This entry documents a search for the strain along [001] under uniaxial stress at which BaTi2PbO6 (Pmm2) attains a volume per atom of 12.391 Å³ (tolerance 0.010 Å³), using PBEsol in SIESTA. The search is restricted to the computed settings, namely -2, -1, 0, +1 and +2 %.

The search begins at 0 %, where the result is 12.538 Å³.

As stretching a crystal usually gives it more volume, and the value obtained so far was too high, the search continued with -2 %. The result was 12.397 Å³.

The result is close enough to 12.391 Å³, so no further runs are needed. The search took two runs.